**Finding the pressure that gives LaAgO2 (R-3m) a chosen band gap**

We searched for the pressure that gave LaAgO2 (R-3m) a band gap of 2.978 eV, within 0.006 eV. The calculations used PBE in FLEUR MaX-R8.1. A prior relaxation with PBEsol supplied the crystal structures. We could run the calculations at 0, 2.5, 5 and 10 GPa and at no other settings.

We started at 2.5 GPa. The result was 3.014 eV.

The value lay above the target. One run could not tell us which way to move. At 10 GPa, we got 2.922 eV.

The linear estimate from the last two runs was about 5.4 GPa. The nearest setting we could use was 5 GPa. There the value was 2.982 eV.

That fell within the tolerance. No further run was needed.